At which strain along [111] under uniaxial stress does the volume per atom of PbSe (rock salt) reach 31.026 Å³, within 0.020 Å³? Calculations with B3LYP in VASP answer this. Calculations are available only at the following settings: -3.6, -2.4, -1.2 and 0 %.

The search begins at 0 %, where the result is 31.166 Å³. The value so far is too high. Since stretching a crystal usually gives it more volume, the next setting should lie on the side this indicates, so we try −2.4 %. It gives 30.889 Å³. Taking the last two runs and joining them with a straight line, we expect the target at roughly −1.2 %. The closest available setting, −1.2 %, gives 31.026 Å³. That is close enough to 31.026 Å³, and the search stops after three runs.